### Matching a required work function within films that contain silicon

The task is to find, among 15 films that contain silicon, one whose work function is 4.61 eV within 0.06 eV. The work function comes from PBEsol calculations in the unnamed plane-wave code, run for one candidate at a time. Here is the mean nearest-neighbour distance of each candidate, taken from earlier calculations:

<table>
<tr><th>candidate</th><th>crystal structure</th><th>film</th><th>mean nearest-neighbour distance (Å)</th></tr>
<tr><td>NiRuSi2(100)</td><td>Pmn2_1</td><td>9.0 Å</td><td>2.300</td></tr>
<tr><td>WSiGe(100)</td><td>I4mm</td><td>4.9 Å</td><td>2.510</td></tr>
<tr><td>Si2GeC(11-20)</td><td>P3m1</td><td>8.5 Å</td><td>2.002</td></tr>
<tr><td>CoNi2IrSi2Ge2(001)</td><td>–</td><td>9 Å, Ir at the surface</td><td>2.328</td></tr>
<tr><td>ZrHfSi2(100)</td><td>Pmn2_1</td><td>7.5 Å</td><td>2.533</td></tr>
<tr><td>Sc2CdCu3Si3(10-10)</td><td>–</td><td>11 Å, Cd at the surface</td><td>2.520</td></tr>
<tr><td>CoRuSi4(110)</td><td>C2/m</td><td>7.1 Å</td><td>2.285</td></tr>
<tr><td>YMnSi(100)</td><td>P4/nmm</td><td>7.8 Å</td><td>2.480</td></tr>
<tr><td>ThRh2Si2(100)</td><td>I4/mmm</td><td>6.1 Å</td><td>2.497</td></tr>
<tr><td>LaCoSi(100)</td><td>P4/nmm</td><td>8.0 Å</td><td>2.437</td></tr>
<tr><td>NiSi2(111)</td><td>fluorite</td><td>15.6 Å</td><td>2.315</td></tr>
<tr><td>Si6GeC(11-20)</td><td>R3m</td><td>5.5 Å</td><td>2.166</td></tr>
<tr><td>ScCuSi(10-10)</td><td>P-62m</td><td>5.5 Å</td><td>2.517</td></tr>
<tr><td>Ti2NiPtSi2(100)</td><td>Pmn2_1</td><td>3.7 Å</td><td>2.401</td></tr>
<tr><td>MoSiGe(110)</td><td>I4mm</td><td>4.6 Å</td><td>2.512</td></tr>
</table>

The choice follows a trend seen in earlier results for films that contain silicon: those with a larger mean nearest-neighbour distance mostly have a smaller work function.

The search begins with Si6GeC(11-20), which gives 4.96 eV. Too high. The next candidate is CoRuSi4(110), whose mean nearest-neighbour distance is larger at 2.285 Å, and it gives 4.81 eV. Linearly, the last two results point to a mean nearest-neighbour distance near 2.444 Å. The next candidate is LaCoSi(100), whose mean nearest-neighbour distance of 2.437 Å is nearest, and it gives 3.06 eV. Drawing a straight line through the last two results gives a mean nearest-neighbour distance of roughly 2.302 Å. The closest remaining match is NiRuSi2(100) at 2.300 Å, with a result of 4.75 eV. A linear estimate from the last two points places the target near a mean nearest-neighbour distance of 2.311 Å. The nearest candidate left is NiSi2(111) (2.315 Å), which gives 4.61 eV. That is within the tolerance, so this crystal is the one being looked for.